This part searches for a value of the biaxial strain in its plane that brings the minimum direct gap of BiSbTe3 (single layer) to 1.59 eV. Results within 0.01 eV count as a match. The method is GLLB-SC, and the program is GPAW. Before these calculations, all structures were relaxed with PBEsol. Runs are possible only at the following settings: 0, +0.5, +1 and +2 %.

I started at 0 %. This gives 1.64 eV. A value above the target at the end of the range leaves only one direction open. The run with +0.5 % comes next and gives 1.62 eV. Following a straight line through the last two points, the target lies near +1.25 %. The next run is therefore at +1 %. It gives 1.59 eV. This value is close enough to 1.59 eV. No further runs are needed.